**Setting the c-axis Drude plasma energy of ZnNiCu2 (P4/mmm) by adjusting the pressure**

Problem: find the pressure for which the c-axis Drude plasma energy of ZnNiCu2 (P4/mmm) is 4.50 eV, within 0.01 eV. Method: calculations with PBEsol, carried out in VASP. Calculations can only be carried out at the following settings: 0, 1.5, 3, 4.5 and 6 GPa.

We start at 0 GPa. The result is 4.41 eV. Next comes 1.5 GPa, which gives 4.45 eV. It is chosen because the first run, made at the extreme setting, gave a value that was too low, so only settings on the opposite side are left to try. From a straight line through the two latest points, the target should be near 3.4 GPa. At 3 GPa, the nearest possible setting, we get 4.47 eV. The last step went the right way but not far enough, so the next run is at 4.5 GPa, further on. It gives 4.50 eV. The search is therefore complete after four runs, with the result within the tolerance.